We sought, among 12 crystals of space group R-3, one with a volume per atom of 13.33 Å³, within 0.20 Å³. The volume per atom was calculated for one candidate at a time, using SevenNet-l3i5+D3(BJ) in SevenNet.

The table below lists the known mean atomic mass of each candidate.

```
candidate	mean atomic mass (u)
CdSnO3	55.8
Li2TaNbO6	38.4
La4ZrSi2O12	47.1
ZnSnO3	46.4
Li8GeO6	14.9
AlGaO3	28.9
Al3InO6	29.2
ScIn3O6	48.5
Li8PbO6	23.9
Li8SnO6	18.0
Li8HfO6	22.0
LaI3	129.9
```

Earlier results for crystals of space group R-3 show that those with a higher mean atomic mass mostly have a larger volume per atom, and this trend guided the choice of candidates.

Starting with ZnSnO3, we obtain a volume per atom of 11.67 Å³. With the value below the target, we turned to ScIn3O6, whose mean atomic mass is higher at 48.5 u, giving 12.71 Å³. Being too low, the value calls for a higher mean atomic mass. For CdSnO3, with 55.8 u, the result is 13.32 Å³. Since its value matches the target of 13.33 Å³ within the tolerance, this crystal is the one that was looked for.